On the choice of share of Se replaced by Te for a specified band gap in Ga3InSeS3 (P3m1)

This section determines, by calculation with r2SCANh+D4 in the unnamed code, the share of Se replaced by Te that gives Ga3InSeS3 (P3m1) a band gap of 1.143 eV to within 0.050 eV. The structures used here are those obtained earlier by relaxation with PBE+D3(BJ). At settings other than 0, 33.3, 66.7 and 100 %, no runs could be done.

A first run is made at 0 %. It gives 2.164 eV.

Since the search began at an end of the range and the result there is too high, only one side of the range is left to examine. The calculation at 33.3 % gives 2.023 eV.

The change was in the right direction but insufficient, so the setting is moved further to 66.7 %. This gives 1.840 eV.

The direction was correct, the step too small. Continuing to 100 % gives 1.145 eV.

This lies within the tolerance, and the search ends after four runs.

For reference, the complete sequence of runs is given below.

| share replaced (%) | band gap (eV) |
|---|---|
| 0 | 2.164 |
| 33.3 | 2.023 |
| 66.7 | 1.840 |
| 100 | 1.145 |